The question is: what biaxial strain in the (001) plane brings the Poisson's ratio of ZnSe (zinc blende) to 0.3228, to within 0.0010? The calculations use PBEsol in Quantum ESPRESSO. Only the following settings can be used in a run: -2.4, -1.6, -0.8 and 0 %.

The first run, at −0.8 %, gives 0.3146.

The result is too low, and one point does not give a direction. A second run at −1.6 % gives 0.3200.

The last step went the right way but not far enough. The next run is further on, at −2.4 %. It gives 0.3263.

The target of 0.3228 lies between the results of −2.4 % and −1.6 %. These two settings are neighbours, so there is nothing left to try between them, and neither result is within the tolerance. The closer result belongs to −1.6 %, at 0.3200. By linear interpolation, the target would be reached at about −1.96 %.